Search over biaxial strain in the (001) plane for the longitudinal speed of sound of Li2Se (antifluorite)

Looking for the biaxial strain in the (001) plane that gives Li2Se (antifluorite) a longitudinal speed of sound of 4.891 km/s (within 0.005 km/s). Using PBEsol in Quantum ESPRESSO. The available settings are 0, +0.5, +1 and +1.5 %. Nothing in between can be run.

First calculation at 0 % gives 4.922 km/s.

The value from the first run was too high. That run was already at an end of the available settings. So the search moves to the one side left. Next is +0.5 %, with 4.892 km/s. Close enough to 4.891 km/s. Search done after two runs.